### A search among films with (110) faces for a wanted net spin moment per atom

Calculations with LDA in Quantum ESPRESSO are used to search 13 films with (110) faces. The target is a net spin moment per atom of 1.9 μB, with a tolerance of 0.1 μB. One candidate is calculated at a time. For each candidate, the density of states near the Fermi level has already been calculated. We collect these values here.

```json
[
  {"candidate": "Cd3NiO4(110)", "crystal structure": "–", "film": "14 Å, Ni at the surface", "DOS within 0.2 eV of the Fermi level (states/eV per atom)": 0.3},
  {"candidate": "ZnNi2O3(110)", "crystal structure": "–", "film": "9 Å, Zn at the surface", "DOS within 0.2 eV of the Fermi level (states/eV per atom)": 0.8},
  {"candidate": "MnCrGe2(110)", "crystal structure": "Heusler", "film": "8.2 Å", "DOS within 0.2 eV of the Fermi level (states/eV per atom)": 0.9},
  {"candidate": "MnFe2Si(110)", "crystal structure": "Heusler", "film": "7.7 Å", "DOS within 0.2 eV of the Fermi level (states/eV per atom)": 1.0},
  {"candidate": "FeNi2Pt(110)", "crystal structure": "Pmmm", "film": "4.1 Å", "DOS within 0.2 eV of the Fermi level (states/eV per atom)": 1.1},
  {"candidate": "MnRh(110)", "crystal structure": "CsCl type", "film": "8.4 Å", "DOS within 0.2 eV of the Fermi level (states/eV per atom)": 1.1},
  {"candidate": "Fe2CoNiB2(110)", "crystal structure": "Fmm2", "film": "5.3 Å", "DOS within 0.2 eV of the Fermi level (states/eV per atom)": 0.9},
  {"candidate": "CoCuAg(110)", "crystal structure": "I4mm", "film": "3.7 Å", "DOS within 0.2 eV of the Fermi level (states/eV per atom)": 0.7},
  {"candidate": "VAlFeCo(110)", "crystal structure": "F-43m", "film": "4.0 Å", "DOS within 0.2 eV of the Fermi level (states/eV per atom)": 0.9},
  {"candidate": "MnGa(110)", "crystal structure": "P4/mmm", "film": "11.3 Å", "DOS within 0.2 eV of the Fermi level (states/eV per atom)": 0.6},
  {"candidate": "Mg3Ni2O5(110)", "crystal structure": "–", "film": "8 Å, Ni at the surface", "DOS within 0.2 eV of the Fermi level (states/eV per atom)": 0.4},
  {"candidate": "MnCo2Si(110)", "crystal structure": "Heusler", "film": "5.8 Å", "DOS within 0.2 eV of the Fermi level (states/eV per atom)": 0.8},
  {"candidate": "Co(110)", "crystal structure": "fcc", "film": "7.4 Å", "DOS within 0.2 eV of the Fermi level (states/eV per atom)": 1.0}
]
```

We draw on earlier results for films with (110) faces. In these, a higher density of states near the Fermi level usually comes with a larger net spin moment per atom. The search is guided accordingly.

The search starts with CoCuAg(110), which gives 0.6 μB. The result lies below the target. We therefore turn to a crystal with a higher density of states near the Fermi level: MnRh(110), at 1.1 states/eV per atom. Its value is 1.9 μB. This crystal meets the requirement, and the search ends.